### Finding the biaxial strain in the (001) plane that gives Ta2NbN3 (Cm) a target mean nearest-neighbour distance

This search asks at which biaxial strain in the (001) plane the mean nearest-neighbour distance of Ta2NbN3 (Cm) reaches 2.1733 Å, within 0.0020 Å. MACE-MPA-0 calculations in MACE 0.3.16 answer it. The data set contains runs at -2.4, -1.6, -0.8 and 0 % only.

The search begins at 0 %, which gives 2.2178 Å. The current value is too high, and stretching a crystal usually moves its atoms apart. The search therefore continues with -1.6 %, where it finds 2.1904 Å.

The last two runs, joined by a straight line, point to about -2.60 %. The closest available setting, -2.4 %, gives 2.1720 Å. This value falls within the tolerance of the target, so the search ends here after three runs.